The target is a density of 3.91 g/cm³, within 0.40 g/cm³. The candidates are 13 crystals that contain nitrogen. They are calculated one after the other with SevenNet-0 in SevenNet 0.13.0.

The table lists the mean atomic mass of each candidate, which is already known:

| candidate | structure | mean atomic mass (u) |
|---|---|---|
| Al6SbN5 | P3m1 | 29.47 |
| Al2InBN4 | P-42m | 29.45 |
| ZnCd2WN4 | Pc | 66.26 |
| ZrTi2N3 | P-3m1 | 38.16 |
| BC2N | P222_1 | 12.21 |
| Ti4WN5 | Immm | 44.53 |
| Ge2SiN4 | R3m | 32.77 |
| Al5Ga3N8 | P3m1 | 28.51 |
| Hf3MoN4 | P-6m2 | 85.93 |
| ZrHf5N6 | C2/m | 88.98 |
| ZrHfCN | R3m | 73.93 |
| Li2PNO2 | Cmc2_1 | 15.14 |
| Ti2N | rutile | 36.58 |

Earlier work on crystals that contain nitrogen links mean atomic mass to density. A higher mean atomic mass mostly comes with a higher density. The choice of candidates follows this.

Hf3MoN4 is calculated first and gives 12.68 g/cm³. Above target. We move to a lower mean atomic mass and calculate BC2N, at 12.21 u. This gives 3.43 g/cm³. A linear estimate from the last two results points to a mean atomic mass of about 16.04 u. The closest candidate left is Li2PNO2, with 15.14 u. Its result is 2.55 g/cm³. Contrary to the rule of thumb, Li2PNO2 moved the result away from the target. The mean atomic mass does not account for everything. More candidates follow. Since the result is too low, the next choice is Al5Ga3N8, with a higher mean atomic mass of 28.51 u. The calculation gives 4.29 g/cm³. Its result meets the target of 3.91 g/cm³. This crystal is the answer.